For Ba2ZrTiO6 (P4/mmm), we want to find the biaxial strain in the (001) plane at which the volume per atom comes to 14.33 Å³, within 0.04 Å³. We answer this with calculations using SevenNet-0 in SevenNet. Only the following settings are open to us for calculations: -2, -1, 0, +1 and +2 %. Any answer must come from one of these.

To start, we run the calculation at 0 %. It gives 14.25 Å³. At this point the result is too low. Here a basic fact helps us: stretching a crystal usually gives it more volume. Following it, we choose +1 % for the next run and obtain 14.44 Å³. Between 0 % and +1 % there is no further setting to try, and the target of 14.33 Å³ falls between their results. Since neither lies within the tolerance, no setting matches. Of the two, 0 % comes closest, giving 14.25 Å³. Joining the two results by a straight line, we would reach the target at about +0.4 %.